What share of Ir replaced by Rh brings the lattice parameter a of Ir (fcc) to 3.840 Å? We accept anything within 0.001 Å and find it with PBE calculations in CP2K 2026.2. The list of possible settings is short: 0, 25, 50, 75 and 100 %. Nothing outside that list can be run.

We begin at 75 %, which gives 3.844 Å.

That is too high, and from one run we can't tell which way to go. So we try 50 % as well, which gives 3.850 Å.

If we draw a straight line through the last two points, it hits the target near 92 %. So we run at 100 %, the closest available setting, and get 3.840 Å.

That is within the tolerance of the target, so the search ends here.